For NbFeSb (half-Heusler), the share of Sb replaced by As is sought at which the volume per atom equals 17.066 Å³ to within 0.100 Å³. The runs are done with PBEsol in Quantum ESPRESSO. Runs are available only at 0, 25, 50, 75 and 100 %.

The run at 75 % comes first and gives 15.473 Å³. The first value falls short of the target. A run at 100 % is needed to show the direction and yields 14.923 Å³. A linear estimate from the last two results puts the target near 3 %. The closest setting is 0 %, which gives 17.027 Å³. This meets the target of 17.066 Å³ within the tolerance, and the search stops after three runs.